The question here concerns ZnTe (wurtzite): what pressure brings its lattice parameter a to 4.2087 Å, give or take 0.0060 Å? Calculations with WC, carried out in SIESTA, provide the answer. For this question we are restricted to runs at 0, 2, 4 and 6 GPa.

At 6 GPa, the initial run gives a value of 4.1685 Å. The result up to this point is too low. It is known that pressure usually shortens the lattice parameters, so the setting has to be shifted accordingly, and with 4 GPa the calculation gives 4.2061 Å. Since this is within the tolerance, no further runs are needed, and the search ends after two runs.